To find where the mean nearest-neighbour distance of Si (diamond) equals 2.326 Å within 0.002 Å, we vary the biaxial strain in the (110) plane and calculate each setting with modified Tersoff in LAMMPS 22 Jul 2025. We compute this quantity only at -1.5, -0.75, 0, +0.75 and +1.5 %.

Starting at 0 %, we obtain a value of 2.353 Å. So far the value is too high. The known trend that stretching a crystal usually moves its atoms apart points toward −0.75 %, and the run there produces 2.339 Å. A linear estimate from the last two runs puts the target near −1.45 %, so we run at −1.5 %, the closest available setting, and obtain 2.326 Å. This run satisfies the tolerance and completes the search.